Goal: find which of 13 crystals that contain cadmium has a maximum zone-centre phonon frequency without LO shift of 142.06 cm⁻¹, within 20.00 cm⁻¹. Candidates are calculated one at a time with PET-OMAD-S in UPET.

For guidance, the table gives the mean atomic mass of every candidate, already known.

| candidate | structure | mean atomic mass (u) |
|---|---|---|
| CdSnSe2 | P4/mmm | 97.3 |
| Cd4HgS5 | P6_3mc | 81.1 |
| CdSe2C2 | Pc | 58.9 |
| Zn3Cd3Se5S | P3m1 | 80.0 |
| Cd3Ag3AsP2 | P-6 | 88.6 |
| Cd2TeS | P3m1 | 96.1 |
| Zn2CdO3 | P6_3mc | 48.5 |
| LiGaCdPt | F-43m | 96.0 |
| KCd4P3 | R-3m | 72.7 |
| MgCd7Te5Se3 | Cm | 105.4 |
| ZnCd3S4 | P-4m2 | 66.4 |
| CdBi2 | I4_122 | 176.8 |
| MgCd5Se3S3 | P3m1 | 76.6 |

For crystals that contain cadmium, earlier results link a higher mean atomic mass mostly to a lower maximum zone-centre phonon frequency without LO shift. The next candidate is chosen accordingly. We start with MgCd5Se3S3. Its maximum zone-centre phonon frequency without LO shift comes out as 349.69 cm⁻¹. The result is above the target, so the next candidate has a higher mean atomic mass. MgCd7Te5Se3, at 105.4 u, gives 241.25 cm⁻¹. Above target. The next candidate, CdBi2, has a higher mean atomic mass of 176.8 u and gives 128.24 cm⁻¹. That matches the target of 142.06 cm⁻¹, so this crystal is the one sought. The search ends after three runs.